Out of 14 crystals that contain strontium, we want the one with a formation energy of -1.8728 eV/atom, within 0.1000 eV/atom. Candidates are calculated in turn with PBE, using CP2K 2026.2. The table shows the volume per atom of every candidate, taken from earlier calculations.

```
candidate           volume per atom (Å³)
Sr2ZrHfO6 (Amm2)                    14.4
Sr2NbBiO6 (P4/mmm)                  15.8
SrAl2PbO6 (P4/mmm)                  11.2
Sr2NbPbO6 (P4/mmm)                  15.4
Sr3CaPtO6 (R-3c)                    14.9
Sr2ZrHfO6 (C2/m)                    14.1
SrCaCd2 (Heusler)                   32.0
Sr4TeO3 (Pm-3m)                     24.4
Sr2ScNbO6 (P4/mmm)                  13.7
SrTaNO2 (I4/mcm)                    13.2
SrTi2PbO6 (P4/mmm)                  12.5
Sr2GaIn2Pb (P3m1)                   32.3
SrTiO3 (P4mm)                       12.4
SrCaSn2O6 (Fm-3m)                   13.8
```

We can use what is known for crystals that contain strontium. In earlier results, those with a larger volume per atom mostly had a higher formation energy, so that is how we pick. We start with SrTi2PbO6: -2.7077 eV/atom. Below the target, so a larger volume per atom is next: Sr2NbBiO6 with 15.8 Å³. Result: -2.2357 eV/atom. Since that is too low, we choose SrCaCd2, with a larger volume per atom of 32.0 Å³, and obtain -0.3130 eV/atom. Too high, which points to a smaller volume per atom. Sr4TeO3, at 24.4 Å³, gives -1.8998 eV/atom. The search stops with this crystal, since it is the one we were looking for.